Among 10 crystals of space group Cm that contain oxygen, which one has a minimum direct gap close to 3.6 eV? We accept anything within 0.1 eV. Each run is a PBEsol calculation in GPAW 26.7.0.

From earlier calculations, we already know the formation energy of each candidate. Here they are.

\begin{tabular}{lr}
\hline
candidate & formation energy (eV/atom) \\
\hline
Ta2BiPSe4O4 & -1.29 \\
Mg2Al3InO8 & -2.65 \\
HfSn3O8 & -2.07 \\
BaSrAs2O6 & -1.99 \\
Zr3GeO8 & -3.01 \\
BaSrBi2O6 & -1.88 \\
BaSrP2O6 & -2.40 \\
Sc3InO6 & -3.06 \\
ZrSn2Pb3O9 & -1.84 \\
BaSrSb2O6 & -2.09 \\
\hline
\end{tabular}

Earlier results for crystals of space group Cm that contain oxygen show a trend. Those with a higher formation energy mostly have a smaller minimum direct gap. We use this to guide the choice.

Take BaSrAs2O6 first. It gives 1.6 eV.

The value is below the target. Next comes a crystal with a lower formation energy: Sc3InO6, at -3.06 eV/atom. Its result is 3.7 eV.

This is close enough to 3.6 eV. So this crystal is the one we wanted.